Biaxial strain in the (0001) plane as a handle on the volume per atom of Sn5Te4Se (R-3m)

The task is to find the biaxial strain in the (0001) plane that brings the volume per atom of Sn5Te4Se (R-3m) to 31.758 Å³, within 0.020 Å³, using MACE-MPA-0 in MACE. The runs available to us cover -0.5, 0, +0.5 and +1 %, and nothing in between.

Starting with 0 %, the result is 31.616 Å³.

With the value too low, and given that stretching a crystal usually gives it more volume, the next setting to try is +0.5 %. It gives 31.745 Å³. This one meets the target, since +0.5 % gives 31.745 Å³, and we needed two runs to get there.